# Searching among crystals that contain aluminium for a target volume per atom

Task: among 10 crystals that contain aluminium, find one with a volume per atom of 26.5 Å³ to within 0.5 Å³. Candidates are calculated one after another with r2SCAN+D3(BJ)-ATM in the unnamed plane-wave code.

We already have the mean atomic mass for all candidates, listed here:

| candidate | structure | mean atomic mass (u) |
|---|---|---|
| AlInAsP | Pmm2 | 61.92 |
| Al2GaP3 | P3m1 | 36.10 |
| AlGaCu2O4 | P-3m1 | 35.97 |
| BaZrAl2O6 | R32 | 37.85 |
| Al2Ga3InN6 | P-4m2 | 38.50 |
| Al5SbAs4 | Imm2 | 55.64 |
| Sr2TaAlO6 | Fm-3m | 47.92 |
| TaNbAl2O8 | Cm | 37.98 |
| AlN | wurtzite | 20.49 |
| SrAlGaSe4 | P4/nbm | 71.46 |

Earlier work on crystals that contain aluminium suggests a rule of thumb: where the mean atomic mass is higher, the volume per atom is mostly larger too. We follow it here. First candidate: BaZrAl2O6, with a volume per atom of 10.8 Å³. That falls short. Trying a higher mean atomic mass with SrAlGaSe4 (71.46 u) gives 26.6 Å³. This one fits 26.5 Å³ within the tolerance, so the search ends here after two runs.